## Screening crystals that contain selenium for a given mean nearest-neighbour distance

A mean nearest-neighbour distance of 2.69 Å, within 0.02 Å, is sought among 9 crystals that contain selenium. Candidates are calculated one after another with PBEsol in VASP. Each candidate's mean atomic mass is known beforehand, as listed below.

```
candidate      structure  mean atomic mass (u)
NaCu4SeS3           P3m1                    50
SiPb2Se4          P2_1/c                   108
SiSnSe2S2             P1                    61
Bi2SeS2             Pnma                   112
Si2GeSnSe8          Pmmm                    73
Sn6TeSe2S3          P2/m                    91
CdCu2SnSe4          Ama2                    84
Mg7CdTe2Se2S4         Pm                    51
KY3TeSeS3            P-6                    68
```

Earlier results for crystals that contain selenium suggest a rule. A higher mean atomic mass mostly comes with a larger mean nearest-neighbour distance. Candidates were chosen with this in mind.

The search begins with SiSnSe2S2, which gives 2.23 Å. The result is too low. The next crystal, Bi2SeS2, has a higher mean atomic mass of 112 u. It yields 2.70 Å. The crystal meets the condition. The search took two runs.